Which of 11 crystals that contain oxygen has a transverse speed of sound of 2.590 km/s, within 0.070 km/s? The transverse speed of sound is calculated with MACE-MPA-0+D3(BJ) in MACE, one candidate at a time.

The table below lists the volume per atom of every candidate, taken from earlier calculations.

```
candidate           volume per atom (Å³)
Al4GeO8 (C2/m)                     10.01
Zn3CdO4 (R-3m)                     10.71
LaTaSn2O6 (C2/m)                   15.45
Mg2Zn3Cd3O8 (Pm)                   13.62
LuGa3O6 (Cm)                       11.79
Ba3Hf2SnO9 (P-3m1)                 14.51
LuGaO3 (R32)                       11.61
YScSiGeO7 (P1)                     12.78
Ca2Al7GaO14 (P1)                   12.70
LaTaGe2O8 (I-4m2)                  12.79
LaAlO3 (R-3c)                      10.94
```

Among crystals that contain oxygen, earlier results show that a larger volume per atom mostly goes with a lower transverse speed of sound. We use this to choose the next candidate.

The search begins with LaAlO3, whose transverse speed of sound is 4.045 km/s. The result is too high, so the search moves to a larger volume per atom. For Mg2Zn3Cd3O8, with 13.62 Å³, the value is 2.306 km/s. Taking a straight line through the last two points, the target falls at a volume per atom of about 13.18 Å³. Nearest among the rest is LaTaGe2O8 at 12.79 Å³, giving 3.249 km/s. Here the search comes to an end without finding a suitable crystal. Based on the results and on the rule used to choose candidates, a volume per atom between 12.79 Å³ and 13.62 Å³ would be needed, but none of the untried candidates has one. For reference, the closest result was for Mg2Zn3Cd3O8, at 2.306 km/s.